## Finding a target formation energy among crystals that contain magnesium

Among 13 crystals that contain magnesium, we want one whose formation energy is -0.68 eV/atom, within 0.10 eV/atom. The formation energy is calculated for each candidate in turn, with PBE in VASP.

For each candidate, the mean nearest-neighbour distance from earlier calculations is listed below.

```
candidate            mean nearest-neighbour distance (Å)
Mg2Hg4SeS5 (P3m1)                                   2.55
Mg2ZnHgO4 (P4mm)                                    2.08
MgPb2F6 (P-3m1)                                     2.30
Mg4HfN4 (P-43m)                                     2.12
Rb3NaMg4F12 (Im-3m)                                 2.21
Mg4HgTe5 (Imm2)                                     2.82
Mg3BiAs2P (P-6m2)                                   2.59
Mg6CdTe5Se2 (R3m)                                   2.72
Mg6SiGe2 (Immm)                                     2.76
Mg2Al3InS8 (R-3m)                                   2.46
MgIn2GeO6 (P-6m2)                                   1.98
LiMg (WC type)                                      3.11
Mg2Cd2TeSe3 (Cm)                                    2.65
```

Earlier results for crystals that contain magnesium show that a larger mean nearest-neighbour distance mostly goes with a higher formation energy. We use that to guide the choice.

1. For the first candidate, LiMg, the formation energy is -0.03 eV/atom.
2. Since the value is too high, we try Mg4HgTe5, which has a smaller mean nearest-neighbour distance of 2.82 Å. Result: -0.73 eV/atom.

So this is the one, and the search ends here.